We look for the thickness of a film with (001) faces at which SiGeN2O (P2_1) has an electron affinity of 3.68 eV, within 0.01 eV, using PBE in VASP. The crystal structures were relaxed beforehand with PBEsol. We can run the calculations at 4.8, 9.6, 14.4 and 19.2 Å, and at no other settings.

We start at 19.2 Å and obtain 3.66 eV. Since the first run already used a setting at the edge of the range and gave too low a value, only one direction is left. The run with 9.6 Å gives 3.76 eV. With the target between the results at 9.6 Å and 19.2 Å, we choose 14.4 Å next and obtain 3.69 eV. The result lies within the tolerance, and the search is done after three runs.